## Finding the biaxial strain in the (001) plane that gives W (bcc) a desired density

We want to find the biaxial strain in the (001) plane at which W (bcc) has a density of 19.568 g/cm³, to within 0.050 g/cm³, using PBEsol calculations in the unnamed code. Calculations are available only at the following settings: -3, -2, -1 and 0 %.

The first run, at -1 %, gives 19.711 g/cm³.
With the result too high, we can rely on a simple physical fact: stretching a crystal usually lowers its density. The setting that this suggests next is 0 %, and it gives 19.476 g/cm³.
Between -1 % and 0 % the result passes through 19.568 g/cm³, but no available setting lies close enough to it. The best we can offer is 0 %, which gives 19.476 g/cm³. If the results change linearly between the two settings, the target would be met at about -0.4 %.